It was to be found at which biaxial strain in the (0001) plane the density of Be (hcp) comes to 1.86 g/cm³, within 0.01 g/cm³. For this, calculations were run with PBE in SIESTA 5.4.2. Only -0.8, 0, +0.8 and +1.6 % are available as settings for these runs.

At 0 %, the first run gave 1.91 g/cm³. The run so far gave a value that is too high, and stretching a crystal usually lowers its density. This points towards +1.6 %, which was run next and gave 1.86 g/cm³. With this result the target of 1.86 g/cm³ is reached within the tolerance, and the search was ended after two runs.